**A crystal with a given minimum direct gap among crystals of three elements**

The task is to find, among 15 crystals of three elements, a crystal whose minimum direct gap is 1.69 eV within 0.10 eV. Each candidate is calculated in turn with PBEsol, using FLEUR. All calculations start from structures that had been relaxed with PBE. The mean atomic mass of each candidate is already known and is listed below.

| candidate | structure | mean atomic mass (u) |
|---|---|---|
| HfTi3O8 | P2/m | 38 |
| KLuS2 | R-3m | 70 |
| ScNbO4 | Cmmm | 34 |
| BaHCl | P4/nmm | 58 |
| TiSnO4 | Cmmm | 38 |
| Al2CdSe4 | spinel | 69 |
| Ag2ICl | R-3m | 95 |
| Sr4As2O | I4/mmm | 74 |
| Li6Br3N | I4/m | 30 |
| SrZrO3 | Imma | 45 |
| MgZnSe2 | Cmmm | 62 |
| CsGeBr3 | R3m | 89 |
| GeSn3O8 | Cmmm | 46 |
| ScAlO3 | I4/mcm | 24 |
| Ta2Pb2O7 | Fd-3m | 81 |

Among crystals of three elements, a higher mean atomic mass mostly goes with a smaller minimum direct gap, as earlier results show. The search uses this to pick candidates.

We start with Sr4As2O and obtain 1.21 eV. Too low, so we move to a lower mean atomic mass. For MgZnSe2, with 62 u, the result is 1.66 eV. That meets the tolerance. The search ends here after two runs.